Aim: to find the pressure at which the lattice parameter b of CuAuHg2Si2 (F222) reaches 8.331 Å, within 0.020 Å. Method: PBEsol calculations in VASP 6.6.1. Only the settings 0, 5, 10 and 15 GPa are available for the calculations.

At 5 GPa the first result is 8.214 Å. At this stage the result is too low, and pressure usually shortens the lattice parameters. Setting 0 GPa is therefore run next. It gives 8.335 Å.

This is within the tolerance, and the search ends. An interpolation between runs places the exact value of 8.331 Å at about 0.17 GPa.